At which biaxial strain in the (110) plane does the density of Sr2VO4 (I4/mmm) reach 5.35 g/cm³, within 0.01 g/cm³? r2SCAN calculations in VASP 6.6.1 answer this. Calculations are available only at -1.5, -0.75, 0, +0.75 and +1.5 %.

A first calculation at -0.75 % returns 5.30 g/cm³. The value so far is too low. Since stretching a crystal usually lowers its density, the next run uses -1.5 %, which gives 5.35 g/cm³. The value falls within the tolerance, and no further runs are needed.